## Finding the pressure that gives Al2Cu (I4/mcm) a chosen Young's modulus

The task is to find the pressure at which Al2Cu (I4/mcm) has a Young's modulus of 115 GPa, within 1 GPa. The calculations use PET-OMAD-S in UPET 0.3.1. The available settings are limited to 0, 1.5, 3 and 6 GPa.

A first calculation at 0 GPa yields 95 GPa.

The first run used an end setting. Its result is too low. So the remaining candidates all lie on one side. The run at 1.5 GPa comes next. It yields 100 GPa.

A straight line through the last two runs reaches the target near 6.0 GPa. The nearest available setting is 6 GPa, which gives 114 GPa.

This is within the tolerance. The search ends.